### A target work function among films that contain silicon

Here we search among 17 films that contain silicon for one with a work function of 5.157 eV, within 0.060 eV. Each candidate is calculated in turn with PBEsol in VASP 6.6.1. Before starting, we gather the mean nearest-neighbour distances of the candidates from earlier calculations, as shown in the table below.

```
candidate         crystal structure                    film  mean nearest-neighbour distance (Å)
PdPtSi(100)                   I-4m2                   6.1 Å                                2.402
HfTa2Si6(001)                  C222                  19.9 Å                                2.585
Nb4CoSi(101)                 P4/mcc                   5.8 Å                                2.499
HfSi(100)                      Pnma                  13.7 Å                                2.545
TiNiSi(110)            half-Heusler                   9.8 Å                                2.328
SrSi2(100)                 I4_1/amd                   6.6 Å                                2.588
Si5Ge3C2(100)                 I-4m2                   7.2 Å                                2.131
Pd2W5Si5Ge3(100)                  –  8 Å, Pd at the surface                                2.579
CoNi2Si6(100)                  Immm                   7.6 Å                                2.307
SiC7(11-20)                    P3m1                   6.6 Å                                1.519
CoCuSi2(100)                 Pmn2_1                   5.1 Å                                2.237
ZrCuSiAs(100)                P4/nmm                   9.1 Å                                2.511
MgAgPtSi(10-10)                   –  7 Å, Ag at the surface                                2.516
CrSi2(0001)                  P6_422                   6.3 Å                                2.399
NbMoSi4(0001)                     –  9 Å, Mo at the surface                                2.510
IrSi(100)                      Pnma                   8.3 Å                                2.382
CaLaNi4Si4(100)                   –  8 Å, Ca at the surface                                2.384
```

Previous results for films that contain silicon point to a simple trend, in which those with a larger mean nearest-neighbour distance mostly have a smaller work function. The choice of candidates follows this trend.

For the first candidate, MgAgPtSi(10-10), the calculation gives 4.489 eV. The value is too low. CoCuSi2(100) has a smaller mean nearest-neighbour distance, namely 2.237 Å, so it comes next, giving 4.573 eV. To bring the result up, we choose Si5Ge3C2(100), whose mean nearest-neighbour distance is smaller at 2.131 Å. The calculation gives 4.751 eV. That is too low, so next comes a crystal with a smaller mean nearest-neighbour distance: SiC7(11-20), whose mean nearest-neighbour distance is 1.519 Å. It gives 5.122 eV. This crystal meets the target of 5.157 eV within the tolerance, which ends the search after four runs.